How the share of S replaced by Te controls the transverse speed of sound of SrS (rock salt)

We want the share of S replaced by Te at which SrS (rock salt) has a transverse speed of sound of 2.49 km/s, give or take 0.05 km/s. To find it we run PBEsol calculations with Quantum ESPRESSO 7.5. Now, runs can be done at 0, 25, 50, 75 and 100 %, but not at any other setting.

Our opening run at 75 % yields 2.26 km/s. The value falls short, and with only one point we don't know which way to go. A second run at 50 % gives 2.46 km/s. So we have hit the target of 2.49 km/s within the tolerance, and it took two runs in total.